# Which strain along [0001] under uniaxial stress brings AlAgO2 (P6_3/mmc) to the desired mean nearest-neighbour distance

Using r2SCAN in the unnamed code, I searched for the strain along [0001] under uniaxial stress at which the mean nearest-neighbour distance of AlAgO2 (P6_3/mmc) equals 1.9876 Å, within a tolerance of 0.0010 Å. Please keep in mind that the runs are restricted to 0, +1, +2 and +3 %.

A first run at 0 % gave a value of 1.9655 Å.

With the result too low, I relied on the fact that stretching a crystal usually moves its atoms apart. That points towards +2 %, which gave 1.9801 Å.

The last two runs, joined by a straight line, suggest about +3.0 %. At +3 %, the nearest setting available, the result was 1.9876 Å.

With this result the target is met within the tolerance, after three runs.